The question addressed is which pressure brings the lattice parameter c of NiPdSiGe (Pm) to 11.9595 Å, within 0.0100 Å. Answers are obtained from WC calculations carried out in SIESTA 5.4.2. Calculations are available only at the following settings: 0, 3, 6 and 9 GPa.

The initial setting is 6 GPa. This gives 11.7809 Å. The result up to this point is too low. Given that pressure usually shortens the lattice parameters, the setting 3 GPa is examined next. It gives 11.8637 Å. The last two results, joined by a straight line, point to about -0.5 GPa. Calculation at the nearest available setting, 0 GPa, returns 11.9593 Å. This value satisfies the tolerance, and the search therefore ends.

The following table summarises all runs in the sequence in which they were performed.

| pressure (GPa) | c (Å) |
|---|---|
| 6 | 11.7809 |
| 3 | 11.8637 |
| 0 | 11.9593 |